The mean nearest-neighbour distance of CoNiSiGe (Pmm2) is calculated at several values of biaxial strain in the (100) plane with PBEsol in Quantum ESPRESSO 7.5, until it reaches 2.327 Å to within 0.003 Å. The settings open to calculation are limited to -3, -2, -1 and 0 %.

Starting at 0 %, the result is 2.345 Å. At this stage the result is too high. It is known that stretching a crystal usually moves its atoms apart, so the search moved to -2 %, which gave 2.305 Å.

The last two runs, joined by a straight line, reach the target at approximately -0.9 %. The next run is therefore at -1 %, which gives 2.326 Å. That is close enough to the target of 2.327 Å, and the search stops after three runs.

Each calculation mentioned above appears in the following table, ordered as it was run.

| strain (%) | mean nearest-neighbour distance (Å) |
|---|---|
| 0 | 2.345 |
| -2 | 2.305 |
| -1 | 2.326 |